## Search for the biaxial strain in the (0001) plane that yields a target band gap in Mg5Hg3SeS7 (P3m1)

For Mg5Hg3SeS7 (P3m1), the biaxial strain in the (0001) plane yielding a band gap of 0.718 eV to within 0.005 eV is sought. LDA calculations with SIESTA are used for this purpose. All calculations were carried out on structures previously relaxed with r2SCAN. Runs could be performed at -2, -1, 0, +1 and +2 % only.

The first run, at 0 %, gives 0.685 eV.

This falls short of the target, and with only one run available the direction of change is unknown. A run at -1 % gives 0.635 eV.

A linear estimate from the last two runs places the target near +0.7 %, so the closest available setting, +1 %, is used next and yields 0.715 eV.

The target of 0.718 eV is thus met within the tolerance, and no further runs were required.